A crystal with a density of 5.0 g/cm³ within 0.1 g/cm³ is sought among 11 crystals that contain oxygen. The calculations, performed one candidate at a time, employ PBE in the unnamed code.

Known values of mean atomic mass for the candidates are given below.

\begin{tabular}{lr}
\hline
candidate & mean atomic mass (u) \\
\hline
WO3 (Pbca) & 58 \\
YGaO3 (R-3c) & 41 \\
SrHf2SnO6 (Pmm2) & 66 \\
YScSi2O7 (C2) & 27 \\
WMo3O12 (Im-3m) & 41 \\
Zn2SiSnO6 (Cm) & 37 \\
BaMoO3 (cubic perovskite) & 56 \\
SrZrHfPbO6 (I-4) & 66 \\
AgSbO3 (Fd-3m) & 56 \\
ZrHfTi2O8 (Amm2) & 41 \\
BaAu2PbO4 (C2/m) & 100 \\
\hline
\end{tabular}

For crystals that contain oxygen, prior data suggest that the mean atomic mass and the density rise together: a higher mean atomic mass mostly coincides with a higher density. This relation is used to guide the search.

For the first candidate, WO3, the calculation yields 6.7 g/cm³.

This result is too high, so a crystal with a lower mean atomic mass is chosen next: Zn2SiSnO6, with a mean atomic mass of 37 u. It gives 5.0 g/cm³.

Accordingly, this is the crystal in question, and the search ends here.